### Selection of a crystal from single layers by its minimum direct gap

Among 8 single layers, one with a minimum direct gap of 1.30 eV (within 0.03 eV) is sought. Candidates are calculated one after the other with PW91 in VASP. Values of mean nearest-neighbour distance known from earlier calculations are listed below for each candidate:

```
candidate   mean nearest-neighbour distance (Å)
WTeSe                                      2.64
GaInS2                                     2.40
GaInTe2                                    2.68
GaInSe2                                    2.53
HfSe2                                      2.69
GeSn3O4                                    2.16
Al3GaIn2S9                                 2.37
MoTeS                                      2.54
```

Since earlier results for single layers show that a smaller minimum direct gap is mostly found together with a larger mean nearest-neighbour distance, the candidates were chosen accordingly.

Starting with GaInS2, a value of 1.98 eV is found. This is too high, so a crystal with a larger mean nearest-neighbour distance is taken next: WTeSe, with a mean nearest-neighbour distance of 2.64 Å. It gives 1.28 eV. A value of 1.28 eV is found for WTeSe, which meets the target. Two runs were made.